Which of 12 crystals of four elements has a mean nearest-neighbour distance of 2.2211 Å, within 0.0200 Å? The mean nearest-neighbour distance is calculated with r2SCAN in VASP 6.6.1, one candidate at a time. Already known for all candidates is the mean atomic mass:

| candidate | structure | mean atomic mass (u) |
|---|---|---|
| HfTaRu2O8 | C2/m | 57.46 |
| Na2TaNbO6 | Fm-3m | 41.58 |
| CsFeMo2O8 | P-3m1 | 42.39 |
| Al2Ga5Bi3As4 | R3m | 94.94 |
| Ti6VW3Si6 | P312 | 66.14 |
| ZnCu2GeTe4 | I-42m | 96.94 |
| Zr3Hf2VN6 | C2 | 63.80 |
| TaMoCN | R-3m | 75.73 |
| Lu2ScAlO6 | I4/m | 51.79 |
| InCu3AgBi | P-6m2 | 103.72 |
| ZrHf4NbN6 | P3m1 | 81.84 |
| ZrTaNb2Si8 | C222 | 56.89 |

Earlier results for crystals of four elements show that a higher mean atomic mass mostly goes with a larger mean nearest-neighbour distance. This guides the choice among the candidates.

The search starts with HfTaRu2O8, whose mean nearest-neighbour distance comes out as 2.0038 Å.

Too low, hence a higher mean atomic mass. TaMoCN, at 75.73 u, gives 2.1660 Å.

A straight line through the last two points calls for a mean atomic mass of about 81.94 u. ZrHf4NbN6, whose mean atomic mass is 81.84 u, comes nearest and gives 2.2363 Å.

The result is within the tolerance, and this crystal is the one sought.